This search covers 11 crystals that contain gallium. The target is a formation energy of -0.4157 eV/atom, with a tolerance of 0.0300 eV/atom, and I calculate the candidates singly with r2SCAN in VASP 6.6.1.

Before choosing, I collected the mean nearest-neighbour distance of each candidate from earlier calculations, as shown in the following table.

| candidate | structure | mean nearest-neighbour distance (Å) |
|---|---|---|
| AlGa2InSb4 | P222 | 2.859 |
| AgGaS2 | P-4m2 | 2.360 |
| Ga3InSb4 | I-42m | 2.682 |
| YScGa2N4 | I-4 | 2.027 |
| Ga2InSbAsP | Pmn2_1 | 2.479 |
| AlGaIn2S6 | P1 | 2.276 |
| GaIn4As5 | Cm | 2.585 |
| GaGe2SbTe5 | Cm | 2.722 |
| GaIn3P4 | Cm | 2.458 |
| Ga2Se2S | Imm2 | 2.304 |
| GaIn4BN6 | Cm | 1.870 |

Earlier results for crystals that contain gallium indicate that the formation energy tends to be higher when the mean nearest-neighbour distance is larger, so I chose candidates with this in mind.

The first calculation, for AlGaIn2S6, gives -0.8774 eV/atom. The value is below the target. I therefore chose GaGe2SbTe5, with its larger mean nearest-neighbour distance of 2.722 Å, and got -0.0748 eV/atom. From a linear estimate over the last two runs, the mean nearest-neighbour distance should be about 2.533 Å. The closest remaining candidate is GaIn4As5 at 2.585 Å, which gives -0.3953 eV/atom. I therefore ended the search here, since this is the crystal I set out to find.